# Finding a given maximum zone-centre phonon frequency without LO shift among crystals that contain magnesium

Goal: a maximum zone-centre phonon frequency without LO shift of 251.7 cm⁻¹, within 20.0 cm⁻¹, among 9 crystals that contain magnesium. Method MACE-MPA-0, program MACE 0.3.16, one crystal per run. Candidates with their volume per atom, as calculated before:

```
candidate,structure,volume per atom (Å³)
Mg4SiGe3N8,P1,12.6
Mg2ZnCdTe4,Pm,34.0
MgInAu2Sn,P-6m2,23.4
Mg2ZnAu3,R-3m,18.7
MgMn2Ir,Ama2,14.6
Mg3Zn2GeO6,P3m1,12.9
MgTi2PbO6,I4mm,14.0
Mg3Cd3SeS5,P3m1,25.4
Mg2CdCu3O6,R32,11.9
```

Among crystals that contain magnesium, those with a larger volume per atom have mostly had a lower maximum zone-centre phonon frequency without LO shift in earlier results, so the search uses volume per atom as a guide. First candidate: MgInAu2Sn. Maximum zone-centre phonon frequency without LO shift: 192.2 cm⁻¹. To bring the result up, Mg2ZnAu3 is calculated next, with a smaller volume per atom of 18.7 Å³. It gives 251.2 cm⁻¹. Accepted as the crystal looked for. Total: two runs.